## Data for Zn2TeS (P3m1): maximum zone-centre phonon frequency without LO shift against biaxial strain in the (11-20) plane

Calculations with LDA in CP2K were used to determine the biaxial strain in the (11-20) plane at which the maximum zone-centre phonon frequency without LO shift of Zn2TeS (P3m1) reaches 318.27 cm⁻¹, within 0.80 cm⁻¹. No settings other than -2.25, -1.5, -0.75 and 0 % were considered in the calculations.

A first run is made at 0 %. It gives 311.98 cm⁻¹. A value that was too low was obtained in the first run, which used one of the two extreme settings. The remaining candidates all lay on one side, and −1.5 % was taken next. The result was 323.20 cm⁻¹. By a linear estimate from the last two runs, the target lies at about −0.84 %. The run is made at the nearest available setting, −0.75 %, and gives 317.83 cm⁻¹. This value lies within the tolerance, so the search was concluded after three runs.

A complete record of the runs, arranged in the order in which they were made, is given in the table below.

| strain (%) | max. phonon at Γ, no LO shift (cm⁻¹) |
|---|---|
| 0 | 311.98 |
| −1.5 | 323.20 |
| −0.75 | 317.83 |